We want the biaxial strain in the (001) plane at which Mg3Zn2CdO6 (Cm) has a density of 4.38 g/cm³, give or take 0.01 g/cm³. I used SevenNet-0 in SevenNet to find it. The settings available to me are -2, -1, 0, +1 and +2 %, and nothing in between.

At −2 %, the first result is 4.46 g/cm³. Right now the value is too high. Since stretching a crystal usually lowers its density, I moved to 0 %. The value there is 4.38 g/cm³. That is close enough to the target of 4.38 g/cm³, and I stopped there.